**Searching among crystals of space group Cmmm for a crystal with a chosen net spin moment per atom**

This search looks among 8 crystals of space group Cmmm for a net spin moment per atom of 2.2 μB within 0.1 μB. Each candidate is calculated in turn with AM05 in VASP. The crystal structures used here had been relaxed beforehand with PBEsol.

From earlier calculations, density of states near the Fermi level is already known for each candidate:

```
candidate  DOS within 0.2 eV of the Fermi level (states/eV per atom)
MnFeNiPt                                                         1.3
Mn2AlB2                                                          0.6
NbVO4                                                            0.6
FeCo                                                             1.0
MnFe3                                                            1.1
TaMn3Zn4                                                         0.7
MnFePdPt                                                         1.0
Fe3Co4Pt                                                         0.7
```

Guiding the choice is a rule from earlier results for crystals of space group Cmmm: a higher density of states near the Fermi level mostly comes with a larger net spin moment per atom.

The first candidate is Fe3Co4Pt, with a net spin moment per atom of 1.9 μB.

The value lies below the target. A candidate with a higher density of states near the Fermi level is needed. FeCo, at 1.0 states/eV per atom, gives 2.2 μB.

Being within the tolerance, this crystal concludes the search.